## Tuning the mean nearest-neighbour distance of Al2GaN3 (C222) through the pressure

The mean nearest-neighbour distance of Al2GaN3 (C222) should come to 1.878 Å, within 0.001 Å. The question is which pressure achieves this, and r2SCAN calculations in VASP 6.6.1 settle it. The calculations could be run only at 0, 2.5, 5 and 7.5 GPa.

We start at 0 GPa. The result is 1.900 Å. So far the value is too high. Physics tells us that pressure usually brings the atoms closer together. That points the search toward 5 GPa. The run there gives 1.885 Å. Drawing a straight line through the last two results points to about 7.3 GPa. The closest setting we can use is 7.5 GPa. It gives 1.878 Å. This result is close enough to the target of 1.878 Å. The search is over after three runs.

The runs are gathered in the table that follows. Their order matches the order in which they were made.

```
pressure (GPa)  mean nearest-neighbour distance (Å)
0                                             1.900
5                                             1.885
7.5                                           1.878
```